### Screening of crystals that contain platinum by minimum direct gap

A crystal with a minimum direct gap of 1.37 eV (tolerance 0.04 eV) is sought among 9 crystals that contain platinum. Each candidate is calculated in turn, using PBEsol in VASP. Known mean atomic masses of the candidates:

```
candidate          mean atomic mass (u)
K2PtI3Br (Amm2)                     105
Ca4PtO6 (R-3c)                       41
Ba3PtO4 (I4/mmm)                     84
Cs2PtCl4 (P4/mmm)                    86
PtGeF6 (R-3m)                        48
Cs2Pt (P6_3/mmc)                    154
Cs2Pd2PtS4 (Fmmm)                    89
Cs2PtGe2 (P-3m1)                    121
Sr2PtSO6 (C2/m)                      50
```

In earlier results for crystals that contain platinum, the minimum direct gap is mostly smaller where the mean atomic mass is higher. This was taken as a guide for the search among crystals that contain platinum.

Starting with PtGeF6, a minimum direct gap of 2.08 eV is obtained. The value exceeds the target. A higher mean atomic mass is chosen, that of Cs2Pd2PtS4 (89 u), giving 1.38 eV. With this result the search ends, since this crystal is the one being looked for.